**Setting the pressure so that Ga2SeS2 (P-3m1) has the required volume per atom**

Which pressure gives Ga2SeS2 (P-3m1) a volume per atom of 22.6 Å³, within 0.1 Å³? Runs with rVV10 in the unnamed code settle this. Calculations can only be run at the following settings: 0, 0.5, 1, 1.5 and 2 GPa.

At 1 GPa the result is 22.9 Å³. At present the value is too high. It is known that pressure lowers the volume per atom, so the search moves to 2 GPa. This gives 22.4 Å³. A straight line through the two latest results meets the target near 1.60 GPa, so the next run is at 1.5 GPa: 22.6 Å³. That is close enough to the target, so we stop here.